At which strain along [0001] under uniaxial stress does the transverse speed of sound of AlAgS2 (P3m1) come to 2.85 km/s, to within 0.01 km/s? Calculations with PBEsol in Quantum ESPRESSO 7.5 are used to find out. Calculations are available only at the following settings: -0.75, 0, +0.75 and +1.5 %.

A first calculation at +0.75 % yields 2.82 km/s. The result falls short of the target. A second run at -0.75 %, needed to establish the direction, yields 2.71 km/s. A linear estimate from the last two points puts the target near +1.16 %. The run at +1.5 %, the closest available setting, gives 2.84 km/s. The result is within the tolerance, so no further runs are needed. Total: three runs.

A complete list of the runs, in order of execution, follows.

```
strain (%)	transverse speed of sound (km/s)
0.75	2.82
-0.75	2.71
1.5	2.84
```